The aim is to find the biaxial strain in the (0001) plane at which the density of states near the Fermi level of GaFe3 (P6_3/mmc) reaches 0.81 states/eV per atom, within 0.01 states/eV per atom. This is determined by a series of PBEsol calculations in VASP. Within this study, a crystal can be evaluated at -1.5, 0, +1.5 and +3 % only.

Starting at +1.5 %, one obtains 0.71 states/eV per atom. The result lies below the target. To establish which way to proceed, the calculation is repeated at -1.5 %, with the result 0.81 states/eV per atom. With this result inside the tolerance, the search is complete after two runs.